Using the unnamed code at the r2SCAN level, we searched for the strain along [010] under uniaxial stress giving MgGeO3 (Cmcm) a minimum direct gap of 3.686 eV, within 0.007 eV. Calculations can only be run at the following settings: 0, +0.75, +1.5 and +2.25 %.

The run at +2.25 % comes out at 3.555 eV. The opening run used the end setting and fell short. Only one side of the range is left to try, so the next run uses +1.5 %, giving 3.603 eV. Linearly, the target should lie near +0.20 %. The closest setting available is 0 %, and it gives 3.690 eV. That meets the tolerance, and the search finishes after three runs.